Which of 13 crystals that contain gallium has a minimum direct gap of 2.008 eV, within 0.200 eV? We calculate the minimum direct gap for one candidate at a time, using r2SCAN in VASP 6.6.1. The crystal structures were relaxed with LDA before these calculations.

Below is the known mean atomic mass for each candidate.

```
candidate          mean atomic mass (u)
GaIn2P3 (Imm2)                    65.38
MgGaInO4 (R3m)                    38.98
GaInSb2 (Pmn2_1)                 107.02
GaIn2AsP2 (Imm2)                  72.71
GaAlAs2 (P3m1)                    61.64
Al7GaAs8 (Pm)                     53.62
AlGaIn2As4 (R3m)                  78.25
GaIn5N6 (P31m)                    60.66
Ga2AsP (P3m1)                     61.34
Sc2AlGaO6 (P-6m2)                 28.26
AlGa2InS6 (R3)                    47.36
Ga2In2As3P (R3m)                  78.10
AlGaO3 (R3c)                      28.94
```

The choice was guided by earlier results for crystals that contain gallium. In that group, those with a higher mean atomic mass mostly have a smaller minimum direct gap.

Our first candidate is GaIn5N6, with a calculated minimum direct gap of 0.418 eV. The value is too low, so the next crystal needs a lower mean atomic mass. We try MgGaInO4 (38.98 u) and get 3.129 eV. The last two results give a linear estimate of about 47.94 u for the mean atomic mass. Among those left, AlGa2InS6 is nearest, at 47.36 u. It gives 1.875 eV. This result is within the tolerance, so the search is over. This is the crystal we wanted.